## Search for a specified band gap in crystals of space group P3m1

This section identifies which of 11 crystals of space group P3m1 reaches a band gap of 1.912 eV to within 0.080 eV. Each candidate is calculated in turn with HSE06+D3(BJ) in VASP 6.6.1. All structures used here were relaxed beforehand with r2SCAN. The candidates and their known mean atomic mass are as follows.

```
candidate   mean atomic mass (u)
HgCdSe2                   117.74
GaIn5P6                    69.14
Cd4Hg2Se5S                106.48
SiGe11                     68.92
Mg4TeSeS2                  45.99
Al2InBiAs2                 87.93
Al2InSb2As                 81.20
Al2GaSbAs2                 65.88
ZnHgTeS                   106.41
Al2GaAs2P                  50.75
In2SbP                     95.59
```

Among crystals of space group P3m1, a higher mean atomic mass mostly goes with a smaller band gap, according to earlier results. The search uses this trend.

The calculation begins with Al2InSb2As and yields 0.339 eV. Being below the target, the result calls for a lower mean atomic mass. The next candidate, Mg4TeSeS2 at 45.99 u, gives 2.298 eV. A straight line through the two most recent results meets the target at a mean atomic mass near 52.93 u. The nearest remaining candidate, Al2GaAs2P with 50.75 u, gives 1.950 eV. The search ends with Al2GaAs2P, whose result of 1.950 eV agrees with 1.912 eV within the tolerance.